Question: at which biaxial strain in the (001) plane does the volume per atom of CdHgBr4 (P-4m2) reach 33.707 Å³, within 0.020 Å³? Answered with PBE+D3 calculations in CP2K 2026.2. Only the settings -1, 0, +1 and +2 % are open for runs.

The first run, at 0 %, gives 33.863 Å³. The last result is too high, and stretching a crystal usually gives it more volume. The next run therefore uses -1 % and gives 33.693 Å³. This meets the target within the tolerance, and no further runs are needed.